For BN (single layer), we search for the biaxial strain in its plane that yields a band gap of 4.041 eV, allowing a deviation of 0.010 eV. Each trial is a calculation with GFN1-xTB in tblite. In answering it, we can draw only on calculations at -1, 0, +1 and +2 %, the settings at which runs are possible.

A first calculation at 0 % returns 4.208 eV. So far the value is above the target. To learn which way to go, we make a second run at +2 %, and it returns 4.048 eV. This lies within the tolerance of the target, so the search ends here.